The target was a work function of 5.71 eV, within 0.04 eV, among 9 films with (0001) faces. Calculations used PBE in VASP 6.6.1, one candidate at a time.

Each candidate's mean nearest-neighbour distance, as obtained in earlier calculations, is given in the following table.

```
candidate,crystal structure,film,mean nearest-neighbour distance (Å)
Re(0001),P6_3/mmc,11.2 Å,2.68
Te(0001),P3_121,10.0 Å,2.81
Rh3Mo(0001),P6_3/mmc,6.6 Å,2.64
Co3Ir(0001),P6_3/mmc,6.2 Å,2.50
Hf5Ga4Sn6(0001),–,"13 Å, Ga at the surface",2.89
Eu2O3(0001),P-3m1,11.9 Å,2.34
Pt2Rh(0001),CdI2 type,13.6 Å,2.74
ZnIr2Si2(0001),P-3m1,5.5 Å,2.43
Sn3N4(0001),P6_3/m,8.7 Å,2.03
```

Earlier results for films with (0001) faces showed that those with a larger mean nearest-neighbour distance mostly had a smaller work function. This trend guided the choice of candidates.

First, Pt2Rh(0001) was calculated. Its work function came out as 5.58 eV. Too low. A smaller mean nearest-neighbour distance was sought, and Re(0001), at 2.68 Å, gave 5.06 eV. For Re(0001), the value went the wrong way despite the rule of thumb. The mean nearest-neighbour distance alone did not decide the outcome, and the search went on. Since the value fell short of the target, ZnIr2Si2(0001) was chosen for its smaller mean nearest-neighbour distance of 2.43 Å. Its result was 5.05 eV. ZnIr2Si2(0001) did not follow the rule of thumb: its result moved away from the target. Factors besides the mean nearest-neighbour distance played a part, and further candidates were calculated. Since the value fell short of the target, Sn3N4(0001) was chosen for its smaller mean nearest-neighbour distance of 2.03 Å. Its result was 5.71 eV. This was the crystal sought, and the search for 5.71 eV ended after four runs.